The target is a density of 8.539 g/cm³ for Cu5AgSb2 (Amm2), within 0.004 g/cm³. The setting to vary is the biaxial strain in the (001) plane. Each run uses PBE in VASP. We can run the calculation at -2, -1, 0, +1 and +2 %, and at no other setting.

The first run is at +1 %. It gives 8.525 g/cm³.

The value so far is too low. We know that stretching a crystal usually lowers its density. The next setting is therefore 0 %. It gives 8.540 g/cm³.

The result is close enough to 8.539 g/cm³. No further run is needed.

An interpolation between the runs puts exactly 8.539 g/cm³ at about +0.07 %.